For WSeS (P-3m1), we search for the biaxial strain in the (0001) plane that brings the mean nearest-neighbour distance to 2.460 Å. A result within 0.002 Å counts as a match. The method is PET-OMat-S+D3(BJ), and the program is UPET 0.3.1. Only the following settings are possible for the runs: -2.4, -1.2, 0, +1.2 and +2.4 %.

At 0 %, the first run gives 2.451 Å. The result was too low, so the setting had to change. From physics, stretching a crystal usually moves its atoms apart. This points to +1.2 %, which gave 2.459 Å. This is within the tolerance, and the search is finished.